Calculations with LDA in VASP are made for one candidate at a time, to find which of 11 crystals that contain arsenic has a longitudinal speed of sound of 6.15 km/s within 0.10 km/s.

Values of the mean nearest-neighbour distance, obtained in earlier calculations, are given for each candidate in the following table.

| candidate | mean nearest-neighbour distance (Å) |
|---|---|
| Ga4SbAs3 (P-43m) | 2.47 |
| Al5SbAs2P2 (I-4m2) | 2.43 |
| NbAs (I4_1md) | 2.59 |
| Al2In2SbAs3 (Amm2) | 2.53 |
| Ga4Sb3As (P-43m) | 2.53 |
| Al6Sb2As3P (Pmm2) | 2.48 |
| AlAs (zinc blende) | 2.44 |
| B3SbAsP (Imm2) | 2.05 |
| NaAsF4 (R-3m) | 2.13 |
| Al4AsP3 (Amm2) | 2.37 |
| Ga3InAs4 (P-43m) | 2.46 |

It is known from earlier results for crystals that contain arsenic that the longitudinal speed of sound is mostly lower when the mean nearest-neighbour distance is larger. The search is directed accordingly.

For Al4AsP3, taken first, the longitudinal speed of sound is found to be 7.28 km/s. Too high a value is obtained, so the search moves to a larger mean nearest-neighbour distance. For Al2In2SbAs3, with 2.53 Å, the result is 4.53 km/s. A mean nearest-neighbour distance of about 2.44 Å is estimated for the target by a straight line through the last two points. AlAs, with 2.44 Å, comes nearest and yields 5.87 km/s. Linear estimation from the last two results gives a mean nearest-neighbour distance of about 2.42 Å. The nearest remaining candidate, Al5SbAs2P2 (2.43 Å), is calculated and gives 6.13 km/s. With this result, the search is concluded. This crystal meets the target.